## Search among crystals that contain sodium for a specified maximum zone-centre phonon frequency without LO shift

The task is to find, among 11 crystals that contain sodium, one whose maximum zone-centre phonon frequency without LO shift equals 270.02 cm⁻¹ within 6.00 cm⁻¹. Each candidate is calculated in turn with VASP at the PBEsol level.

The volume per atom of each candidate is known from earlier calculations and is listed in the following table.

| candidate | volume per atom (Å³) |
|---|---|
| Na2Tl (P6/mmm) | 27.59 |
| Na4HgSb2 (R-3m) | 33.19 |
| Na2TeO4 (Cmcm) | 15.52 |
| KNa2Bi (Heusler) | 30.11 |
| NaZnP (P4/nmm) | 18.33 |
| NaHgP (P4/nmm) | 22.04 |
| NaGa4 (I4/mmm) | 19.48 |
| Na2ZnGe (F-43m) | 18.96 |
| Na2HgSn (F-43m) | 23.34 |
| NaAlGe (half-Heusler) | 20.94 |
| NaLi2Sb (Heusler) | 19.43 |

For crystals that contain sodium, a lower maximum zone-centre phonon frequency without LO shift has mostly been found together with a larger volume per atom in earlier results, and candidates are chosen on this basis.

For KNa2Bi, the first candidate, a maximum zone-centre phonon frequency without LO shift of 147.20 cm⁻¹ is calculated. The value falls short of the target. Next, Na2HgSn is chosen for its smaller volume per atom (23.34 Å³), and 180.78 cm⁻¹ is obtained. Too low a value calls for a smaller volume per atom, and NaAlGe, with 20.94 Å³, is calculated next, yielding 268.95 cm⁻¹. The search is ended here, since this crystal is the one sought. It was found after three runs.